To determine the pressure that gives InCuTe2 (I-42d) a density of 6.38 g/cm³ (within 0.03 g/cm³), I performed calculations with PBEsol in Quantum ESPRESSO. The available data are limited to the settings 0, 1.5, 3 and 6 GPa.

A first calculation at 0 GPa yields 6.06 g/cm³.

It is known that pressure raises the density. With the current value too low, this points me towards 3 GPa, where the result is 6.38 g/cm³. This lies within the tolerance of the target, so I end the search here, after two runs.